## Selection from crystals of space group P-4m2 that contain selenium for a given effective hole mass

Looking among 8 crystals of space group P-4m2 that contain selenium for an effective hole mass of 0.097 mₑ within 0.010 mₑ. Effective hole mass is calculated for one candidate at a time, with HSE06 in the unnamed code. Earlier calculations give the band gap of each candidate:

<table>
<tr><th>candidate</th><th>band gap (eV)</th></tr>
<tr><td>MgCdSe2</td><td>2.43</td></tr>
<tr><td>Sc3AgAs2Se2</td><td>1.94</td></tr>
<tr><td>Ga3AuAs2Se2</td><td>0.36</td></tr>
<tr><td>In3AgAs2Se2</td><td>0.48</td></tr>
<tr><td>Al3AgAs2Se2</td><td>2.06</td></tr>
<tr><td>LiGa3As2Se2</td><td>1.62</td></tr>
<tr><td>Zn2TeSe</td><td>1.98</td></tr>
<tr><td>Ga3CuAs2Se2</td><td>0.94</td></tr>
</table>

Among crystals of space group P-4m2 that contain selenium, a larger band gap has mostly gone with a larger effective hole mass in earlier results. The choice follows this. Beginning with MgCdSe2, the result is 0.418 mₑ. This is too high, so a crystal with a smaller band gap is taken next: Sc3AgAs2Se2, whose band gap is 1.94 eV. It gives 1.022 mₑ. Against the rule of thumb, Sc3AgAs2Se2 lies further from the target. Band gap is not the whole story. Continuing. To bring the result down, Ga3AuAs2Se2 was tried, having a smaller band gap of 0.36 eV. It gives 0.104 mₑ. This is the crystal sought, found after three runs.